The volume per atom of NbW3Se8 (Imm2) as a function of pressure

To determine the pressure that gives NbW3Se8 (Imm2) a volume per atom of 19.4 Å³ (within 0.1 Å³), I performed calculations with PBE+D3(BJ) in VASP. The available data are limited to the settings 0, 2, 4 and 6 GPa.

At 0 GPa, the starting point, the result is 20.1 Å³. The value so far is too high. Since pressure lowers the volume per atom, I move to 4 GPa, which gives 18.9 Å³. From the last two runs, a linear estimate puts the target at roughly 2.3 GPa. At 2 GPa, the nearest available setting, the result is 19.4 Å³. This meets the target of 19.4 Å³ within the tolerance, which concludes the search.